**Screening crystals of space group P3_121 for a target minimum direct gap**

Among 12 crystals of space group P3_121, I looked for one with a minimum direct gap of 7.64 eV within 0.20 eV, calculating the minimum direct gap with r2SCAN in GPAW 26.7.0 for one candidate at a time.

The mean nearest-neighbour distance of every candidate is known from earlier calculations and is given in the following table.

```
candidate  mean nearest-neighbour distance (Å)
BeF2                                     1.560
SiO2                                     1.622
CdF2                                     2.218
S                                        2.071
B2Se3                                    1.942
B2S3                                     1.805
GeO2                                     1.754
CdTe                                     2.863
GeS2                                     2.235
SiSe2                                    2.299
GeSe2                                    2.382
TiO2                                     1.810
```

The choice of candidates was guided by earlier results for crystals of space group P3_121, in which a larger mean nearest-neighbour distance was mostly accompanied by a smaller minimum direct gap.

I started the search with S, whose minimum direct gap came out as 2.59 eV.

Since the result is below the target, the next candidate was BeF2, with a smaller mean nearest-neighbour distance of 1.560 Å. This gave 9.41 eV.

Drawing a straight line through the two most recent points, I expect the target at a mean nearest-neighbour distance of roughly 1.693 Å. I therefore calculated GeO2, whose mean nearest-neighbour distance of 1.754 Å is the closest left, and obtained 4.12 eV.

A straight line through the last two results puts the target at a mean nearest-neighbour distance of about 1.625 Å. Of the remaining candidates, SiO2 comes closest, at 1.622 Å, and it gave 6.87 eV.

After four runs, the search ends without a match. The results so far, together with the rule that guided the search, place the wanted crystal at a mean nearest-neighbour distance between 1.560 Å and 1.622 Å, yet none of the untried candidates falls in that interval. The closest value I obtained was 6.87 eV, for SiO2.